# Selection of a crystal with a target mean nearest-neighbour distance from crystals of space group C2/m

Which of 11 crystals of space group C2/m has a mean nearest-neighbour distance of 2.9060 Å, within 0.0300 Å? The candidates are calculated one by one with SevenNet-l3i5 in SevenNet 0.13.0. The known mean atomic masses of the candidates are listed in the table below.

| candidate | mean atomic mass (u) |
|---|---|
| Si2Ge | 43 |
| Zr2TaWC4 | 74 |
| FeNiW4B4 | 89 |
| NiPtRu2 | 114 |
| KSrFe4As4 | 65 |
| In2Ge2O7 | 44 |
| Au3Pd | 174 |
| NbVW2 | 128 |
| Ga3InN4 | 48 |
| NbSb2 | 112 |
| HfTiN2 | 64 |

Earlier results for crystals of space group C2/m show that those with a higher mean atomic mass mostly have a larger mean nearest-neighbour distance. This guides the choice of candidates. For KSrFe4As4, the first candidate, the calculated mean nearest-neighbour distance is 2.5128 Å. Since the value is too low, a candidate with a higher mean atomic mass follows, namely NbSb2 with 112 u. The calculation gives 2.8857 Å. This crystal is therefore the one sought, and the search ends.